Calculations with PBE in VASP 6.6.1 are made for one candidate at a time, to find which of 8 crystals of space group R3m has a density of 4.034 g/cm³ within 0.300 g/cm³.

Each candidate is listed below with its mean atomic mass, known in advance.

| candidate | mean atomic mass (u) |
|---|---|
| Al2Ga2BP5 | 36 |
| GaIn3Sb4 | 113 |
| Co2Cu2Pt | 88 |
| CdSnSeS | 86 |
| Al4Bi3AsO12 | 50 |
| ZrWMoC2 | 79 |
| GaAlP2 | 40 |
| ZrSi2GeO8 | 29 |

The choice is guided by earlier results for crystals of space group R3m, in which those with a higher mean atomic mass mostly have a higher density. Al2Ga2BP5 is calculated first and yields 3.129 g/cm³. As the value is too low, GaAlP2 is calculated next, its mean atomic mass being higher at 40 u. The result is 3.156 g/cm³. This is too low, so a crystal with a higher mean atomic mass is taken next: Al4Bi3AsO12, with 50 u. It gives 7.163 g/cm³. From the results so far and the rule that guided the search, the wanted crystal is expected to have a mean atomic mass between 40 u and 50 u. No untried candidate falls in this range, so the search is ended here. The closest result was obtained for GaAlP2, with 3.156 g/cm³.